The aim is a density of 4.450 g/cm³ for MnFeH2O4 (Pmc2_1), within 0.010 g/cm³, and the pressure needed for it is determined by calculation (r2SCAN, VASP). The choice of setting is confined to 0, 2, 4 and 6 GPa, as runs cannot be performed anywhere else.

A first run was made at 2 GPa, giving 4.420 g/cm³. It is known that pressure raises the density. As the current value is too low, 4 GPa is chosen for the next run, and a value of 4.482 g/cm³ is obtained. The search is concluded without a suitable setting being found. The target, 4.450 g/cm³, falls between the results for 2 GPa and 4 GPa, but both lie outside the tolerance. The best result is 4.420 g/cm³, obtained with 2 GPa, and the target would be reached at about 3.0 GPa by linear interpolation.